**Screening crystals of space group P1 by shear modulus**

I look for a shear modulus of 64 GPa, within 2 GPa, among 13 crystals of space group P1. The calculations are done with SevenNet-0 in SevenNet 0.13.0, one crystal at a time. The table below lists the formation energy of every candidate, taken from earlier calculations.

\begin{tabular}{lr}
\hline
candidate & formation energy (eV/atom) \\
\hline
LiCuAgTeS3I & -0.3737 \\
Sc2GaInO6 & -2.5825 \\
Na8TiSiO8 & -2.1319 \\
Sc2AlGa4InO12 & -2.3686 \\
Si2GeSn3S12 & -0.3734 \\
Mg3Si2Ge2SnN8 & -0.6613 \\
AlIn3Bi2P2 & -0.0767 \\
AlGa3Te2Se2S2 & -0.6394 \\
Li2SeC2SN2 & -0.3652 \\
Al10GaInP6N6 & -0.6217 \\
Cs4Ga3BSe12 & -0.7435 \\
AlGaInSb3 & -0.0224 \\
La3Y3TaNbO14 & -3.3834 \\
\hline
\end{tabular}

I rely on a pattern seen earlier for crystals of space group P1: those with a higher formation energy mostly show a lower shear modulus.

1. Starting with AlGaInSb3, I get 13 GPa.
2. That is too low, so I turn to a crystal with a lower formation energy: Sc2GaInO6, at -2.5825 eV/atom. It gives 44 GPa.
3. The result is too low. The next candidate should have a lower formation energy, so I take La3Y3TaNbO14, with -3.3834 eV/atom, and obtain 65 GPa.

The result lies within the tolerance of the target, which makes this the crystal I wanted.